The task is to find the pressure at which AlIn3B2N6 (Cm) has an effective hole mass of 0.488 mₑ, within 0.008 mₑ. The runs use SCAN in VASP 6.6.1. The crystal structures were relaxed beforehand with another method, r2SCAN. The setting must be one of 0, 2.5, 5 and 10 GPa, as no other runs are possible.

The first run, at 5 GPa, gives 0.461 mₑ. Too low so far. A second run at 0 GPa, needed to see the direction, gives 0.413 mₑ.

By a linear estimate from the last two runs, the target lies near 7.8 GPa. The closest setting available, 10 GPa, gives 0.503 mₑ. Between the neighbouring settings 5 GPa and 10 GPa the result passes the target of 0.488 mₑ, yet both miss the tolerance. So the search ends without a match. 10 GPa comes closest with 0.503 mₑ, and a straight line between the two points gives about 8.2 GPa for the target.